Biaxial strain in the (0001) plane needed for a given band gap of WMoTe4 (P-6m2)

Which biaxial strain in the (0001) plane gives WMoTe4 (P-6m2) a band gap of 0.60 eV, within 0.01 eV? Runs with rev-vdW-DF2 in VASP are used to find it. Runs are available only at 0, +1, +2 and +3 %.

Run one is at 0 % and gives 0.74 eV.

The starting setting was the most extreme one available. Its value exceeded the target. Settings on the far side do not exist, so the search moved the other way. With +1 %, the value is 0.70 eV.

A straight line through the last two runs reaches the target at about +3.5 %. The nearest available setting is +3 %. It gives 0.46 eV.

From a straight line through the last two runs, the target lies at about +1.8 %. At +2 %, the nearest setting, the result is 0.60 eV.

No further runs are needed. The tolerance is met.

Each run described above appears in the table below. The order is the order of computation.

\begin{tabular}{lr}
\hline
strain (\%) & band gap (eV) \\
\hline
0 & 0.74 \\
1 & 0.70 \\
3 & 0.46 \\
2 & 0.60 \\
\hline
\end{tabular}